## Matching a target lattice parameter a within crystals with the half-Heusler structure

Using PBEsol in GPAW 26.7.0, I calculate the lattice parameter a of 9 crystals with the half-Heusler structure one at a time until one reaches 6.27 Å within 0.05 Å.

The mean atomic mass of all candidates is known beforehand. It is given in the following table.

| candidate | mean atomic mass (u) |
|---|---|
| LiCdAs | 64.76 |
| ScCuSn | 75.74 |
| LiSnBi | 111.54 |
| TiCoAs | 60.57 |
| LiHgAs | 94.15 |
| LiInSi | 49.95 |
| LiZnAs | 49.08 |
| InAuBi | 173.59 |
| VFeSi | 44.96 |

Earlier results for crystals with the half-Heusler structure show that those with a higher mean atomic mass mostly have a larger lattice parameter a. I use this to choose the next candidate. My first run is for LiZnAs, and the result is 5.89 Å. Too low, so I move to a higher mean atomic mass and pick ScCuSn (75.74 u). The result is 6.15 Å. The straight line through the last two results crosses the target at a mean atomic mass near 88.04 u. The nearest candidate still open is LiHgAs, with 94.15 u, and its result is 6.29 Å. This crystal meets the target, and I end the search.